Finding the strain along [110] under uniaxial stress that gives TiN (rock salt) a chosen mean nearest-neighbour distance

Using LAMMPS 22 Jul 2025 with MEAM, we search for the strain along [110] under uniaxial stress at which TiN (rock salt) reaches a mean nearest-neighbour distance of 2.1020 Å, within 0.0010 Å. Calculations are available only at the following settings: -3.6, -2.4, -1.2 and 0 %.

We start at 0 % and obtain 2.1210 Å.

The value so far is too high. Since stretching a crystal usually moves its atoms apart, the next setting should lie on the side this indicates, so we try -1.2 %. It gives 2.1128 Å.

A linear estimate from the last two runs puts the target at about -2.8 %. The nearest setting we can use is -2.4 %, and it gives 2.1049 Å.

The change was in the right direction but not large enough. So we move further, to -3.6 %, which gives 2.0975 Å.

The target of 2.1020 Å lies between the results for -3.6 % and -2.4 %, which are neighbouring settings, but neither result is within the tolerance. The closer of the two is -2.4 %, at 2.1049 Å. A straight line between the two results reaches the target at about -2.9 %.

All the runs discussed so far appear in the table below, listed in the order they were done.

```
strain (%)  mean nearest-neighbour distance (Å)
0                                        2.1210
-1.2                                     2.1128
-2.4                                     2.1049
-3.6                                     2.0975
```